Which of 9 phosphorus-doped crystals has a maximum gap near the Fermi level of 0.9 eV, within 0.1 eV? To find out, I calculated the maximum gap near the Fermi level for one candidate at a time. I used PBE in the unnamed plane-wave code. For each candidate, the change in volume per atom is already known from earlier work. The table shows these values.

| candidate | crystal structure | defect | change in volume (%) |
|---|---|---|---|
| LaGd3O6 | Pm | P-doped, cell of 30 atoms | 5.273 |
| Si2SnC3 | Cm | P-doped, cell of 24 atoms | −0.683 |
| Mg2ZnO3 | P-3m1 | P-doped, cell of 54 atoms | 3.922 |
| SnSe2 | I-42d | P-doped, cell of 30 atoms | −1.782 |
| ZnCdSeS | Pmm2 | P-doped, cell of 32 atoms | −0.004 |
| MgCdS2 | P3m1 | P-doped, cell of 36 atoms | 0.205 |
| ZrHfSi2O8 | I-4 | P-doped, cell of 24 atoms | 6.109 |
| SiO2 | rutile | P-doped, +1% biaxial strain in the (001) plane, cell of 24 atoms | 4.057 |
| MnCd2S3 | P3m1 | P-doped, cell of 24 atoms | −0.580 |

The choice of candidate follows earlier results. For phosphorus-doped crystals, the change in volume per atom and the maximum gap near the Fermi level mostly rise together. The search begins with P-doped MnCd2S3. Its maximum gap near the Fermi level is 0.5 eV. This result is too low. So the next candidate should have a larger change in volume per atom. I chose P-doped Mg2ZnO3, with a change in volume per atom of 3.922 %. It gives 1.1 eV. The value lies above the target. A crystal with a smaller change in volume per atom is therefore next. This is P-doped MgCdS2, at 0.205 %. The result is 1.5 eV. The result for P-doped MgCdS2 moved away from the target, against the rule of thumb. So the change in volume per atom is not all that counts. The search continues. Since the value is too high, the search moves to a smaller change in volume per atom. The next candidate is P-doped ZnCdSeS, with −0.004 %. It gives 0.9 eV. The target of 0.9 eV is met within the tolerance. The search over crystals took four runs.